Problem: from 10 crystals of space group Pa-3, find a crystal with a Grüneisen parameter of 1.557 (tolerance 0.005). The Grüneisen parameter is computed with PBEsol in Quantum ESPRESSO 7.5 for one candidate at a time.

For each candidate, the table lists the bulk modulus obtained in earlier calculations.

```
candidate,bulk modulus (GPa)
SiO2,331
RuTe2,132
OsS2,220
PdAs2,129
NiAs2,134
PtSb2,122
RuSe2,162
RuS2,198
GeO2,258
OsSe2,181
```

For crystals of space group Pa-3, earlier results suggest that a higher bulk modulus usually comes with a smaller Grüneisen parameter, so the choice follows that trend.

For RuS2, chosen first, the result is 1.492.

The value is too low. Moving to a lower bulk modulus, we calculate PtSb2, whose bulk modulus is 122 GPa, and obtain 1.631.

A straight line through the last two results puts the target at a bulk modulus of about 162 GPa. Of the remaining candidates, RuSe2 comes nearest (162 GPa) and gives 1.526.

From a linear estimate, the target corresponds to a bulk modulus of roughly 150 GPa. We therefore calculate NiAs2, whose bulk modulus of 134 GPa is nearest to this, and obtain 1.556.

This crystal is the one sought, and the search ends.